We look for the biaxial strain in its plane at which WTeS (single layer) has a mean nearest-neighbour distance of 2.545 Å. A deviation of up to 0.001 Å is accepted. Each run is a PBE calculation with CP2K 2026.2. Runs can be done at -1, -0.5, 0, +0.5 and +1 % and nowhere else. Any answer has to come from one of these settings.

At 0 %, the first calculation gives 2.542 Å. So far the result is too low. From physics, stretching a crystal usually moves its atoms apart. The next setting is chosen on the side this points to. +0.5 % gives 2.545 Å. That is close enough to 2.545 Å. We stop after two runs.